### Finding the biaxial strain in the (0001) plane that gives WMoTeSe3 (P3m1) a chosen effective hole mass

The effective hole mass of WMoTeSe3 (P3m1) is to reach 2.964 mₑ within 0.090 mₑ. The biaxial strain in the (0001) plane needed is found by calculations with r2SCAN+D3(BJ) in VASP. Only the settings -3.6, -2.4, -1.2 and 0 % are available for runs.

At -1.2 % the value is 1.412 mₑ. The value is too low, and the direction is not yet known. A second run at 0 % gives 1.168 mₑ. Wrong direction. Next -2.4 %, on the other side: 1.856 mₑ. Still short of the target after a step the right way. At -3.6 %, further on, the result is 2.982 mₑ. That matches 2.964 mₑ within tolerance, and the search stops here, after four runs. Interpolation between runs puts exactly 2.964 mₑ at about -3.58 %.